## Finding the pressure that gives CeO2 (fluorite) a target mean nearest-neighbour distance

We look for the pressure at which CeO2 (fluorite) has a mean nearest-neighbour distance of 2.3543 Å, within 0.0020 Å, and run PET-OMat-S calculations in UPET to find it. A run is possible at 0, 2.5, 5 and 10 GPa, and at no setting in between or beyond.

The search begins at 0 GPa, which gives 2.3656 Å. So far the result is too high. Because pressure usually brings the atoms closer together, the next run uses 5 GPa and obtains 2.3443 Å. The last two runs, joined by a straight line, point to about 2.7 GPa. The closest available setting, 2.5 GPa, gives 2.3546 Å. With this result inside the tolerance, the search is complete.

The following table records all runs from this section in the order they ran.

| pressure (GPa) | mean nearest-neighbour distance (Å) |
|---|---|
| 0 | 2.3656 |
| 5 | 2.3443 |
| 2.5 | 2.3546 |